### Search among crystals of three elements for a crystal with a prescribed effective hole mass

Calculations with Quantum ESPRESSO at the PBE level were carried out candidate by candidate to find which of 12 crystals of three elements has an effective hole mass of 0.6 mₑ within 0.1 mₑ. All calculations were carried out on structures that had been relaxed beforehand using PBEsol. For each candidate, the table below gives the band gap obtained in earlier calculations.

```
candidate  structure  band gap (eV)
HfSiO4      I4_1/amd            5.6
Cd2SeS          P3m1            0.7
YNbO4            P-1            3.3
KLiS2           P3m1            1.4
AlBi3O6           R3            2.3
Y3TaO7        C222_1            3.6
Al3AsP2           Cc            1.5
TlBiBr4         Cmmm            1.2
Y2GaN3        I4/mmm            0.7
Zn4SeS3           Pm            1.9
ScGaO3          P3m1            2.8
Ti3SiO8         P2/m            1.5
```

Earlier results for crystals of three elements show that those with a larger band gap mostly have a larger effective hole mass. This guides the choice among the candidates.

The search starts with YNbO4, which yields an effective hole mass of 1.9 mₑ.

The value lies above the target, and the next candidate, Cd2SeS, has a smaller band gap of 0.7 eV. It yields 0.3 mₑ.

On a linear estimate from the two most recent results, the target corresponds to a band gap near 1.2 eV. The closest remaining candidate is TlBiBr4, at 1.2 eV. Its result is 0.5 mₑ.

The search therefore ends with this crystal, which is the one that was sought.